Among 11 crystals that contain boron, the aim is to find one whose band gap is 6.17 eV, within 0.20 eV. Each candidate is calculated in turn with GLLB-SC using GPAW. All structures used here had previously been relaxed with r2SCAN.

Below, each candidate is listed with its mean atomic mass, which is known beforehand.

| candidate | mean atomic mass (u) |
|---|---|
| AlBN2 (P3m1) | 16 |
| AlB3As4 (P-43m) | 45 |
| GaBAs2 (R3m) | 58 |
| B2AsP (Cm) | 32 |
| GaBN2 (P-4m2) | 27 |
| B3P2N (Imm2) | 18 |
| FeB2 (Pnma) | 26 |
| Al2BSb3 (I-4m2) | 72 |
| GaB2As3 (Imm2) | 53 |
| B2AsP (P-4m2) | 32 |
| AlBN2 (Pca2_1) | 16 |

The choice is guided by a trend seen in earlier results for crystals that contain boron: those with a higher mean atomic mass mostly show a smaller band gap.

The search starts with AlB3As4, whose band gap comes out as 1.30 eV. The value falls short of the target. Next is AlBN2 (P3m1), which has a lower mean atomic mass (16 u), and it gives 6.20 eV. That matches the target of 6.17 eV, and the search stops with this crystal.